Target shear modulus in crystals of space group C2/m

The target is a shear modulus of 9 GPa, within 2 GPa. The candidates are 12 crystals of space group C2/m. They are calculated one after the other with SevenNet-0+D3(BJ) in SevenNet 0.13.0.

The formation energy of every candidate has been calculated before. These values appear in the table.

| candidate | formation energy (eV/atom) |
|---|---|
| LiLa4GaO8 | -3.12 |
| GeSn2Se6 | -0.36 |
| ScAlO3 | -3.37 |
| CaCdCl4 | -1.93 |
| ScGaCu2O4 | -1.88 |
| ScInCu2O4 | -1.79 |
| Sr2ScTaO6 | -3.34 |
| AlGaCu2O4 | -1.75 |
| HfSiGe2O8 | -2.41 |
| ScAlCu2O4 | -2.24 |
| BaZr2O5 | -3.31 |
| AlInSi2O7 | -2.65 |

Earlier results for crystals of space group C2/m show that a higher formation energy mostly goes with a lower shear modulus. This guides the choice among these candidates.

We start with ScGaCu2O4, which gives 41 GPa. Above target. We move to a higher formation energy and calculate GeSn2Se6, at -0.36 eV/atom. This gives 11 GPa. This crystal meets the target. No further candidates are needed.